Candidates with a given net spin moment per atom from crystals that contain iron

This section looks for a crystal among 11 crystals that contain iron whose net spin moment per atom is 0.5 μB, within 0.1 μB. Candidates are calculated one after another with PBEsol in GPAW. The geometries come from an earlier relaxation with LDA. Earlier calculations give the density of states near the Fermi level for every candidate, as listed here.

| candidate | structure | DOS within 0.2 eV of the Fermi level (states/eV per atom) |
|---|---|---|
| Fe4Si3Pb | R3 | 0.88 |
| MnFe | CsCl type | 1.07 |
| MnFe3 | P4/mmm | 1.02 |
| LiFeS2 | P-3m1 | 0.85 |
| FeHO2 | Cmcm | 0.62 |
| Fe4Co3Pd | Im-3m | 1.04 |
| AlFeBi2O6 | I4/m | 0.48 |
| BiFeO3 | R3c | 0.64 |
| FeHSe2 | Pnnm | 0.48 |
| Fe3Rh | R-3m | 0.91 |
| Fe2Pd4SiGe | P4/mmm | 0.98 |

Guided by earlier results for crystals that contain iron, the search assumes that a higher density of states near the Fermi level mostly means a larger net spin moment per atom. First in line is Fe4Co3Pd, with a net spin moment per atom of 2.0 μB. With the result too high, FeHO2 follows, having a lower density of states near the Fermi level of 0.62 states/eV per atom. It gives 0.3 μB. Drawing a straight line through the last two points, the target lies near a density of states near the Fermi level of 0.67 states/eV per atom. The closest candidate left is BiFeO3, at 0.64 states/eV per atom, with a result of 0.5 μB. For BiFeO3, the result of 0.5 μB meets the target. In total, three runs were needed.